### Selecting a crystal by electron affinity among films with (100) faces that contain phosphorus

Among 9 films with (100) faces that contain phosphorus, a crystal with an electron affinity of 3.64 eV, within 0.04 eV, is sought. Each electron affinity comes from a PBE calculation in Quantum ESPRESSO 7.5, done one candidate after another.

The table below lists the band gap of each candidate, taken from earlier calculations.

| candidate | crystal structure | film | band gap (eV) |
|---|---|---|---|
| Ga5Sb2As2P(100) | Imm2 | 8.3 Å | 0.9 |
| Al2GaP2N(100) | I-4m2 | 5.5 Å | 0.2 |
| GaInAsP(100) | Pmn2_1 | 4.1 Å | 1.7 |
| Al5As4P(100) | Imm2 | 4.0 Å | 2.0 |
| GaPSe4(100) | I-4 | 12.0 Å | 1.3 |
| Ga5As2P3(100) | I-4m2 | 7.9 Å | 1.1 |
| In5As4P(100) | I-4m2 | 8.7 Å | 0.8 |
| AlGa4P5(100) | I-4m2 | 3.9 Å | 2.0 |
| AuPS4(100) | I-4 | 16.4 Å | 0.2 |

For films with (100) faces that contain phosphorus, earlier results indicate that the electron affinity is mostly smaller where the band gap is larger, which informs the choice of candidate. Starting with GaPSe4(100), the electron affinity comes out as 4.51 eV. Since the result is too high, Al5As4P(100) is chosen for its larger band gap (2.0 eV). It gives 3.67 eV. This matches the target of 3.64 eV within the tolerance, and after two runs the crystal sought has been found.